This entry tracks a search for the biaxial strain in the (0001) plane that brings the volume per atom of AlN (wurtzite) to 10.39 Å³, within 0.02 Å³, using AM05 calculations in Quantum ESPRESSO. Calculations are available only at the following settings: -0.75, 0, +0.75 and +1.5 %.

Starting from 0 %, the first result is 10.50 Å³. The value so far is too high. Since stretching a crystal usually gives it more volume, the next setting to try is -0.75 %, which gives 10.39 Å³. That meets the target within the tolerance, which ends the search after two runs.